Here 13 crystals that contain gallium are screened for a band gap of 1.23 eV, with a tolerance of 0.09 eV, by calculating one candidate after the other with WC in SIESTA 5.4.2. Earlier calculations already give the volume per atom for every candidate, as listed here:

\begin{tabular}{lrr}
\hline
candidate & structure & volume per atom (Å³) \\
\hline
Al2GaAs3 & P3m1 & 23.263 \\
Ga5Sb4As & R3m & 27.961 \\
AlGaBi2 & P3m1 & 32.473 \\
GaIn2SbAs2 & P3m1 & 28.871 \\
Ga6Sb5As & Cm & 28.074 \\
GaIn3As3N & Pmm2 & 23.510 \\
GaCuS2 & Amm2 & 18.738 \\
ScGaInBN4 & P2/m & 12.880 \\
GaIn3P4 & Pmm2 & 24.459 \\
GaIn2N3 & Immm & 11.823 \\
Ga5As3P2 & Imm2 & 22.083 \\
AlGa2N3 & Cm & 11.194 \\
ScGaO3 & P3m1 & 10.839 \\
\hline
\end{tabular}

Among crystals that contain gallium, earlier results indicate that a larger volume per atom usually goes with a smaller band gap. That trend is used to guide the search.

First up is AlGa2N3, with a result of 2.37 eV. Being too high, this calls for a candidate with a volume per atom that is larger. GaCuS2, at 18.738 Å³, gives 0.00 eV. Drawing a straight line through the two most recent results suggests a volume per atom near 14.823 Å³, so the next candidate is ScGaInBN4, with 12.880 Å³, which yields 1.23 eV. This is the crystal we were looking for, so the search stops here.